**The density of crystals of two elements and the search for a match**

Which of 8 crystals of two elements comes to a density of 6.3 g/cm³, within 0.4 g/cm³, is found by calculating the candidates one after another with PBEsol+D3(BJ) in the unnamed code.

The mean atomic mass of every candidate is already known and is listed in the table below.

| candidate | mean atomic mass (u) |
|---|---|
| HfB2 (P6/mmm) | 67 |
| HfC (rock salt) | 95 |
| MoS2 (R3m) | 53 |
| PtTe (R-3m) | 161 |
| SiC (zinc blende) | 20 |
| BP (zinc blende) | 21 |
| SbAs (R3m) | 98 |
| TaN (P-62m) | 97 |

Among crystals of two elements, a higher mean atomic mass has mostly gone together with a higher density in earlier results, and the search makes use of this.

1. The first candidate is TaN, whose density comes out at 14.7 g/cm³.
2. To bring the value down toward the target, we take SiC, with a lower mean atomic mass of 20 u. Its result is 3.3 g/cm³.
3. A straight line through the last two results puts the target at a mean atomic mass of about 40 u. Of the candidates left, MoS2 comes nearest (53 u), and it gives 5.5 g/cm³.
4. A linear estimate from the two latest results suggests a mean atomic mass of roughly 65 u. Among those not yet tried, HfB2 is nearest, with 67 u. Its result is 11.6 g/cm³.

That is where the search ends without a match. Judging by the results so far and the rule that guided the search, the crystal we are after should have a mean atomic mass between 53 u and 67 u, yet none of the candidates not yet tried falls in that range. The closest result, 5.5 g/cm³, came from MoS2.